Among 10 crystals of space group Cm, we search for one with a density of 4.940 g/cm³ within 0.100 g/cm³. Candidates are computed one by one using SevenNet-l3i5 in SevenNet 0.13.0.

The table below lists the known mean atomic mass of every candidate.

\begin{tabular}{lr}
\hline
candidate & mean atomic mass (u) \\
\hline
Al3Ga3As5P & 58 \\
MgZn6CdO8 & 41 \\
Cu2SnS3 & 57 \\
AlGaIn3As5 & 82 \\
Al5GaSb6 & 78 \\
Cd2Hg3Te3Se2 & 137 \\
Ni2Pt7Ir & 168 \\
Sr3Cu2PbO6 & 58 \\
GaIn2As2P & 80 \\
Mg2Zn2Cd2S5O & 48 \\
\hline
\end{tabular}

Among crystals of space group Cm, a higher mean atomic mass has mostly gone with a higher density in earlier results. The choice of candidates follows this trend. We begin with Cd2Hg3Te3Se2, obtaining 6.640 g/cm³. Next is AlGaIn3As5, whose mean atomic mass of 82 u is lower. Its result is 4.981 g/cm³. Since this agrees with the target of 4.940 g/cm³, the search ends with this crystal.